### A search through crystals of three elements for a wanted value of density

Problem: among 12 crystals of three elements, find one with a density within 0.30 g/cm³ of 4.00 g/cm³. Method: PET-MAD-S 1.6, in UPET, calculating one candidate after another. We already know the mean atomic mass of all candidates:

```
candidate,structure,mean atomic mass (u)
K2Mg3Ga3,R3m,45
Ta3VS10,Amm2,65
PtSnS4,Imma,74
TaNbCo6,P-6m2,78
CuAsN2,I-42d,42
Zn5Cd2Te7,R3m,103
Ni2AgSn,Heusler,86
Hf3SnS8,R-3m,76
Sc2AlRu3,P-3m1,70
CaP2C,R-3m,29
Si2GeO6,C2,25
AuHgSn8,C222,135
```

For crystals of three elements, earlier results suggest that the density tends to be higher when the mean atomic mass is higher. We let this guide the search.

A calculation for K2Mg3Ga3 comes first and yields 3.20 g/cm³. Too low. We therefore choose Ta3VS10, whose mean atomic mass is higher (65 u), and find 3.91 g/cm³. We have found the crystal we were looking for, which ends the search.